Among 15 crystals that contain lithium, we look for a density of 2.758 g/cm³. Anything within 0.100 g/cm³ will do. The density comes from PBE+D3(BJ) calculations in Quantum ESPRESSO, done for one candidate after another.

We already know the mean atomic mass for every candidate. Here it is:

| candidate | structure | mean atomic mass (u) |
|---|---|---|
| LiSi2N3 | Cmc2_1 | 17.5 |
| LiCuBr2 | P-4m2 | 57.6 |
| NaLiHgTe2 | P-4m2 | 97.1 |
| Li2As3 | C2/m | 47.7 |
| LiAlO2 | R-3m | 16.5 |
| Li5PH2 | P4/mmm | 8.5 |
| LiO8 | C2/m | 15.0 |
| LiS2ClO2 | Imm2 | 23.1 |
| Li2Mg2CO | R3m | 15.1 |
| LiC12 | P6/mmm | 11.6 |
| LiHO | P4/nmm | 8.0 |
| SrLi4Se2F2 | P4/mmm | 34.6 |
| LiHF2 | R-3m | 11.5 |
| Li2O | antifluorite | 10.0 |
| Li2Be2SbAs | P-6m2 | 38.1 |

We can use a trend seen in crystals that contain lithium. Those with a higher mean atomic mass mostly have a higher density.

We start with LiO8. The result is 2.383 g/cm³. With the result below the target, the search moved to LiS2ClO2, whose mean atomic mass is higher at 23.1 u, and obtained 1.832 g/cm³. Against expectation, LiS2ClO2 moved us away from the target. The mean atomic mass does not settle everything. We continue the search. Since the value is too low, a crystal with a higher mean atomic mass is chosen next. This is Li2As3, with 47.7 u, and it gives 3.712 g/cm³. A linear estimate gives a mean atomic mass of about 35.2 u. We choose SrLi4Se2F2, whose mean atomic mass of 34.6 u is the closest remaining. The calculation gives 2.752 g/cm³. This crystal meets the target, 2.758 g/cm³, and we stop after four runs.